This section describes a search among 12 crystals of three elements for a formation energy of −1.91 eV/atom, allowing 0.08 eV/atom. Candidates are calculated one at a time with SevenNet-l3i5+D3(BJ) in SevenNet 0.13.0.

Earlier calculations provide the mean nearest-neighbour distance of every candidate. These values are collected in the following table.

```
candidate,structure,mean nearest-neighbour distance (Å)
LiGaSe2,I-42d,2.44
Zn5CdTe6,Cm,2.66
TiPtS4,P2/m,2.40
LiHF2,R-3m,1.37
Hf4SeS7,P3m1,2.54
GaIn4N5,I-4,2.07
Si2GeO6,C2,1.64
Mg3HgF8,Pmmm,2.02
Sc4AlN5,C2/m,2.16
ScBiO3,P3m1,2.22
MgZn2O3,Imm2,1.98
BiSb3S6,R3m,2.71
```

The search is guided by a trend seen in earlier results for crystals of three elements, namely that those with a larger mean nearest-neighbour distance mostly also have a higher formation energy. We begin with Si2GeO6, whose formation energy comes out at −2.42 eV/atom. The result lies below the target, and we therefore turn to a crystal with a larger mean nearest-neighbour distance: MgZn2O3, whose mean nearest-neighbour distance is 1.98 Å. It gives −1.86 eV/atom. With this value inside the tolerance, the search is complete after two runs, and this crystal is the one sought.